# Pressure required for a target lattice parameter a in Nb2SiC (Pmmn)

This search determines the pressure that gives Nb2SiC (Pmmn) a lattice parameter a of 3.059 Å within 0.003 Å. Each run is a PBE calculation in GPAW 26.7.0. Only the following settings can be computed: 0, 3, 6 and 12 GPa.

Starting at 0 GPa, the result is 3.120 Å.

The last result is too high. Given that pressure usually shortens the lattice parameters, the search moves to 6 GPa. This setting yields 3.087 Å.

From a straight line through the two latest points, the target lies at about 11.1 GPa. At 12 GPa, the nearest setting, the result is 3.057 Å.

With this result the target of 3.059 Å is met within the tolerance, after three runs in total.